We search 12 crystals that contain arsenic for a bulk modulus of 44 GPa within 4 GPa, running r2SCAN in the unnamed code for one candidate after another. The mean nearest-neighbour distance of each candidate is known from earlier calculations:

```
candidate,structure,mean nearest-neighbour distance (Å)
Ga2In5As7,R3m,2.5601
AlInSbAs,P3m1,2.5636
In2SbAs,Pmm2,2.7066
AlIn2AsP2,Cm,2.4503
In4Bi3As,P-43m,2.7853
Al3AsN2,I-4m2,2.0202
In2SbAs,P-4m2,2.7143
In2BiAs,P-4m2,2.7440
InAs,zinc blende,2.6454
TaAs,rock salt,2.6194
In4BiAs3,P-43m,2.6976
In3AsN2,I-4m2,2.2703
```

In earlier results for crystals that contain arsenic, the bulk modulus is mostly lower where the mean nearest-neighbour distance is larger. The search relies on this within these crystals. We start with In3AsN2. Its bulk modulus comes out as 100 GPa. That is too high, so a crystal with a larger mean nearest-neighbour distance comes next: AlInSbAs, with a mean nearest-neighbour distance of 2.5636 Å. It gives 56 GPa. Joining the last two results by a straight line gives a mean nearest-neighbour distance of about 2.6436 Å. InAs, with 2.6454 Å, is nearest among those left and yields 58 GPa. For InAs, the result moved the wrong way. The mean nearest-neighbour distance is evidently not the only factor. Since the value is too high, we choose In2SbAs (P-4m2), whose mean nearest-neighbour distance is larger at 2.7143 Å. The result is 50 GPa. A straight line through the two latest results suggests a mean nearest-neighbour distance of about 2.7660 Å. The next run is for In4Bi3As, at 2.7853 Å, and gives 40 GPa. It is the crystal that was looked for, found after five runs.